Which of 11 crystals that contain nitrogen has an effective hole mass of 0.8 mₑ, within 0.1 mₑ? We calculate the effective hole mass with PBE in GPAW, one candidate at a time.

The following table collects the band gap of the candidates, as earlier calculations give it.

<table>
<tr><th>candidate</th><th>band gap (eV)</th></tr>
<tr><td>SiGeSN2 (Cm)</td><td>2.9</td></tr>
<tr><td>SrZn2N2 (P-3m1)</td><td>0.5</td></tr>
<tr><td>Y2InN3 (I4/mmm)</td><td>0.8</td></tr>
<tr><td>Al2B2PN3 (P3m1)</td><td>1.0</td></tr>
<tr><td>Sc4InN5 (I4/m)</td><td>1.0</td></tr>
<tr><td>SiGe4SnN8 (C2/m)</td><td>1.2</td></tr>
<tr><td>Si3N4 (P31c)</td><td>4.7</td></tr>
<tr><td>Si4GePbN8 (I-4)</td><td>1.7</td></tr>
<tr><td>La4S3N2 (Pnnm)</td><td>1.2</td></tr>
<tr><td>Cs2CdFeSi6N6 (Fm-3m)</td><td>1.7</td></tr>
<tr><td>ScBN2 (Cm)</td><td>0.6</td></tr>
</table>

Earlier results for crystals that contain nitrogen guide the search. In these crystals, the effective hole mass is mostly larger when the band gap is larger.

The search starts with SrZn2N2, whose effective hole mass comes out as 0.2 mₑ. Too low, so we pick a crystal with a larger band gap, namely Si4GePbN8 at 1.7 eV. It yields 1.5 mₑ. The result lies above the target. We therefore turn to Y2InN3, whose band gap of 0.8 eV is smaller, and obtain 0.4 mₑ. Since the value is too low, we choose SiGe4SnN8, with a larger band gap of 1.2 eV. The calculation gives 0.8 mₑ. SiGe4SnN8 reaches 0.8 mₑ, close enough to 0.8 mₑ, and so ends the search after four runs.